Volume per atom of HfRhGe (P-62m) versus biaxial strain in the (0001) plane: search for a target value

For HfRhGe (P-62m), the biaxial strain in the (0001) plane giving a volume per atom of 16.21 Å³ (within 0.01 Å³) is determined by PET-OMAD-S calculations in UPET. Results can be obtained for 0, +0.75, +1.5 and +2.25 %, but not for intermediate or other settings.

Starting at +2.25 %, the result is 16.27 Å³.

The result so far is too high. The search continues on the side indicated by the fact that stretching a crystal usually gives it more volume, with +1.5 % giving 16.21 Å³. This lies within the tolerance, and the search is complete.